Search over biaxial strain in the (010) plane for a target mean nearest-neighbour distance of Na2CaSnO4 (C2/m)

This section finds the biaxial strain in the (010) plane giving Na2CaSnO4 (C2/m) a mean nearest-neighbour distance of 2.1628 Å, within 0.0010 Å, using LDA calculations in CP2K 2026.2. Runs exist for -1.6, -0.8, 0, +0.8 and +1.6 % only. Other settings are not covered.

At 0 %, the first calculation yields 2.1683 Å.

Value so far: too high. Physically, stretching a crystal usually moves its atoms apart. The search therefore moves to −1.6 %, with the result 2.1576 Å.

Fitting a straight line to the last two results puts the target near −0.82 %. The run at −0.8 %, the closest available setting, gives 2.1634 Å.

This is within the tolerance, and the search ends.

Each run is given below, in the sequence in which it was carried out.

| strain (%) | mean nearest-neighbour distance (Å) |
|---|---|
| 0 | 2.1683 |
| −1.6 | 2.1576 |
| −0.8 | 2.1634 |